**Selection of a crystal from crystals that contain gadolinium by its volume per atom**

This search covers 11 crystals that contain gadolinium. It looks for a volume per atom of 17.60 Å³, within 0.40 Å³. Each run is a PBE+U calculation in VASP for a single candidate.

The table lists the known mean atomic mass of each candidate.

\begin{tabular}{lrr}
\hline
candidate & structure & mean atomic mass (u) \\
\hline
SrGd2Nb2O9 & Cmc2\_1 & 52.3 \\
Ba2EuGd4O9 & R3 & 75.0 \\
Sr6Gd2W3O18 & R-3m & 57.9 \\
Gd6Ti2B5 & R-3m & 84.1 \\
Gd7InFe4Ge12 & P4/m & 96.3 \\
Gd2HfO5 & Cmcm & 71.6 \\
Ca2GdPt3As3 & I4\_1md & 116.4 \\
GdAl9Ni & P6\_3/mmc & 41.7 \\
Gd2Ga7Fe & P4mm & 85.8 \\
Gd5NiBi3 & P6\_3/mcm & 163.5 \\
GdPdPb & P6\_3/mmc & 157.0 \\
\hline
\end{tabular}

For crystals that contain gadolinium, earlier results link the mean atomic mass to the volume per atom. A higher mean atomic mass mostly means a larger volume per atom. Candidates are chosen accordingly. The first candidate is Gd5NiBi3. Its volume per atom comes out as 27.93 Å³. The value lies above the target. So the next candidate should have a lower mean atomic mass. Sr6Gd2W3O18 is chosen, at 57.9 u. Its result is 14.79 Å³. A linear estimate from the last two results gives a mean atomic mass of about 80.5 u. The closest remaining candidate is Gd6Ti2B5, with 84.1 u. Its result is 21.95 Å³. The last two results define a straight line. It reaches the target near a mean atomic mass of 68.2 u. Gd2HfO5 is the nearest candidate left, at 71.6 u. It gives 16.32 Å³. By a straight line through the last two points, the target needs a mean atomic mass of about 74.4 u. Of the remaining crystals, Ba2EuGd4O9 is closest with 75.0 u. It yields 17.71 Å³. The tolerance is met. This crystal is the result of the search.